## Biaxial strain in the (0001) plane as a control parameter for the maximum atomic spin moment of NbCrSiC (R3m)

We want to find the biaxial strain in the (0001) plane at which NbCrSiC (R3m) has a maximum atomic spin moment of 0.437 μB, to within 0.010 μB. The calculations are done with PBEsol in VASP. Keep in mind that calculations are possible at -1, 0, +1 and +2 % and at no other settings.

The starting point is 0 %, with a result of 0.334 μB. Too low. To learn the direction, we make a second run at +2 %, which yields 0.441 μB. The target is reached within the tolerance after two runs, and the search is complete.